Finding the biaxial strain in the (0001) plane that gives SnS2 (CdI2 type) a set density

The task: find the biaxial strain in the (0001) plane that gives SnS2 (CdI2 type) a density of 4.54 g/cm³, within 0.01 g/cm³. We calculate with r2SCAN+D3(BJ) in the unnamed plane-wave code. We can run the calculation only at -2.4, -1.6, -0.8 and 0 %.

We start at -1.6 %. The result is 4.49 g/cm³. Our current result is too low. Because stretching a crystal usually lowers its density, we choose -2.4 % next. That run gives 4.54 g/cm³. We are within the tolerance now, and the search stops after two runs.